Which of the films that contain selenium has the electron affinity we are after?

Here we search for an electron affinity of 3.81 eV, within 0.04 eV, among 10 films that contain selenium. Candidates are calculated one at a time with HSE06@PBE in GPAW. The crystal structures had been relaxed with PBE before these calculations.

From earlier calculations we already know the band gap of every candidate. Here they are:

| candidate | crystal structure | film | band gap (eV) |
|---|---|---|---|
| Zn3CdHg2Se6(010) | Cm | 19.0 Å | 1.35 |
| ZnIn2Se4(101) | I-42m | 5.2 Å | 2.16 |
| Cd2SeS(11-20) | R3m | 4.3 Å | 2.81 |
| SnPbSeS(11-20) | R3m | 4.3 Å | 1.95 |
| GaAgSe2(110) | I-42d | 4.3 Å | 3.08 |
| Al2SeS(100) | Pmn2_1 | 9.4 Å | 1.73 |
| SnSe2(001) | Fd-3m | 11.1 Å | 0.89 |
| SnPbTeSe(11-20) | R3m | 8.9 Å | 1.25 |
| Zn3Be3Se2S4(010) | Cm | 5.6 Å | 3.34 |
| Cd2TeSe(11-20) | R3m | 9.1 Å | 1.95 |

Earlier results for films that contain selenium show that those with a larger band gap mostly have a smaller electron affinity. We use this to guide the choice. The first candidate is Zn3CdHg2Se6(010), and its electron affinity comes out as 4.68 eV. We need a lower result, which points to a larger band gap. ZnIn2Se4(101), with 2.16 eV, gives 4.64 eV. The result is above the target. We therefore pick a crystal with a larger band gap, Zn3Be3Se2S4(010) (3.34 eV), and get 3.58 eV. Fitting a straight line through the last two results, the target lies near a band gap of 3.08 eV. So we try GaAgSe2(110), with a band gap of 3.08 eV, and obtain 3.61 eV. Since we are below the target, we move to a smaller band gap and try Cd2SeS(11-20), with a band gap of 2.81 eV. This gives 3.69 eV. The search ends here without a hit. The rule that guided it, combined with what we computed, points to a band gap somewhere from 2.16 eV to 2.81 eV. There is no untried candidate in that interval, so we stop. For the record, the closest result was the one for Cd2SeS(11-20), at 3.69 eV.